Here we search 16 crystals of three elements for one with a formation energy of -1.335 eV/atom, with a tolerance of 0.090 eV/atom. Each step is a SevenNet-l3i5+D3(BJ) calculation in SevenNet for a single candidate.

Earlier calculations give the mean nearest-neighbour distance for every candidate, as shown in the following table.

| candidate | structure | mean nearest-neighbour distance (Å) |
|---|---|---|
| GaIn4Sb5 | I-4 | 2.74 |
| CuScO2 | P6_3/mmc | 1.90 |
| MgIn2Te4 | I-4 | 2.81 |
| ZrPtSn | half-Heusler | 2.75 |
| GaIn7Se8 | Cm | 2.62 |
| MgSn5O6 | Pmm2 | 2.15 |
| ZrTiO4 | P2_1 | 2.00 |
| Cu5Cl4F | I4/mmm | 2.28 |
| SnSiO4 | C2 | 1.77 |
| Si4SnC5 | R3m | 1.90 |
| Ga2SiO5 | Pnnm | 1.74 |
| ZnSn3O4 | I4mm | 2.11 |
| GeSnO4 | Cmmm | 1.94 |
| Zn3CdO4 | P3m1 | 2.01 |
| Na2HF | P4/mmm | 2.31 |
| Sn4Se5S3 | Cm | 2.65 |

Earlier results tell us something helpful about crystals of three elements: those with a larger mean nearest-neighbour distance mostly have a higher formation energy. We let this guide the search. Our first calculation is for ZrPtSn, with a result of -1.024 eV/atom. To bring the value down toward the target, we try GaIn7Se8, with a smaller mean nearest-neighbour distance of 2.62 Å. The result is -0.488 eV/atom. The result for GaIn7Se8 moved away from the target, against the rule of thumb. So the mean nearest-neighbour distance is not all that counts, and we go on with the search. To bring the value down toward the target, we try Cu5Cl4F, with a smaller mean nearest-neighbour distance of 2.28 Å. The result is -0.343 eV/atom. With Cu5Cl4F, the search moved away from the target despite the rule of thumb. The mean nearest-neighbour distance does not decide everything, and we continue. We are above the target, so we go to CuScO2, whose mean nearest-neighbour distance of 1.90 Å is smaller. This gives -2.381 eV/atom. From a linear estimate through the last two points, the target lay near a mean nearest-neighbour distance of 2.10 Å. The nearest candidate left was ZnSn3O4, with 2.11 Å. Its result was -1.269 eV/atom. We are now close enough to the target of -1.335 eV/atom, and this crystal is the one we wanted.